The goal is a minimum optical phonon frequency of 102.50 cm⁻¹, within 2.00 cm⁻¹, among 12 crystals of space group P3m1. Each candidate is calculated in turn, using PET-OMAD-S in UPET 0.3.1. The table below lists the bulk modulus for each candidate, as known from earlier calculations.

```
candidate    bulk modulus (GPa)
Al2GaIn3Sb6               45.39
InB2SbP2                  90.98
BeCd2TeSe2                52.61
TaW2Mo3N6                254.40
Si7Ge                     82.90
AlIn5Sb4As2               46.27
GaInSbP3                  52.49
Al2Ga4P3N3               112.82
NbW2CN2                  337.21
MgCd5Se3S3                54.40
Mg3Cd3Se5S                49.74
Al2InSb2As                50.06
```

For crystals of space group P3m1, earlier results mostly pair a higher bulk modulus with a higher minimum optical phonon frequency. Candidates are picked with this in mind.

A first run on Al2GaIn3Sb6 yields 25.07 cm⁻¹. Since the result falls short, the next pick has a higher bulk modulus: NbW2CN2 at 337.21 GPa, yielding 102.97 cm⁻¹. With this result, the crystal that was looked for is found after two runs.